Screening films that contain vanadium by density of states near the Fermi level

Which of 12 films that contain vanadium has a density of states near the Fermi level of 0.487 states/eV per atom, within 0.050 states/eV per atom? Candidates are calculated one by one with PBEsol in the unnamed plane-wave code.

For each candidate, mean nearest-neighbour distance is already known from earlier calculations:

```
candidate,crystal structure,film,mean nearest-neighbour distance (Å)
VRh8(100),–,"8 Å, Rh at the surface",2.5612
V8N(100),P4_2/mnm,4.3 Å,2.1399
V2N3(10-10),P-3m1,7.2 Å,1.6840
VW2Si6(010),C2/m,6.7 Å,2.5151
V3Al2WC2(11-20),P3m1,5.8 Å,2.1280
VReSi4(100),C2/m,7.7 Å,2.5031
TaVB4(10-11),–,"8 Å, Ta at the surface",1.8768
VTl2CS(11-20),P-6m2,5.2 Å,2.3247
V4Al2Fe5Cu(101),–,"11 Å, Cu at the surface",2.4095
VRh5Ir3(100),–,"8 Å, Ir at the surface",2.5667
Ta6V7(10-11),R-3m,4.3 Å,2.4615
VNi2(100),Immm,7.5 Å,2.3836
```

Guide for the selection: in earlier results for films that contain vanadium, mean nearest-neighbour distances and densities of states near the Fermi level mostly rise together.

First candidate: V8N(100). Density of states near the Fermi level: 1.575 states/eV per atom. Result too high. Next candidate TaVB4(10-11), mean nearest-neighbour distance 1.8768 Å, smaller than before. Result 0.296 states/eV per atom. This lies below the target. A crystal with a larger mean nearest-neighbour distance is tried next: V3Al2WC2(11-20), at 2.1280 Å. The result is 0.759 states/eV per atom. Search closed without a match. From the results so far and the selection rule, the wanted crystal should have a mean nearest-neighbour distance between 1.8768 Å and 2.1280 Å, but none of the untried candidates falls in that range. Closest result: 0.296 states/eV per atom for TaVB4(10-11).